Among 12 crystals of space group C2/m, I wanted to find one with a longitudinal speed of sound of 4.4 km/s, allowing 0.2 km/s. Rather than calculating all of them, I computed the longitudinal speed of sound with PET-OMAD-S in UPET for one candidate after another. Earlier calculations provide the volume per atom of every candidate, and I collect them here.

```
candidate   volume per atom (Å³)
Ge3SnSe4                  22.633
HfMo5N6                   10.101
Ti4Fe2O                   12.703
Ge4TeSe2S                 21.898
W6C5                      10.745
Ti3CN2                     9.460
Zr3CN2                    12.101
Al3Cu4                    12.812
Hf3CN2                    11.659
Hf3Ti2MoN6                10.504
YAl2GaN4                  10.117
Y6AlGaN8                  12.887
```

For crystals of space group C2/m, previous results indicate that the longitudinal speed of sound is mostly lower when the volume per atom is larger. This tells me which candidate to take next.

The search starts with Hf3Ti2MoN6. Its longitudinal speed of sound is 6.6 km/s. Too high. The next choice is therefore Y6AlGaN8, with a larger volume per atom of 12.887 Å³. Its result is 6.9 km/s. The result for Y6AlGaN8 moved away from the target, contrary to the rule of thumb, so the volume per atom is evidently not all that matters. I continue the search nonetheless. Since the value exceeds the target, the next candidate should have a larger volume per atom. I chose Ge4TeSe2S (21.898 Å³) and obtained 4.3 km/s. I thus arrive at Ge4TeSe2S, whose value of 4.3 km/s meets the target of 4.4 km/s.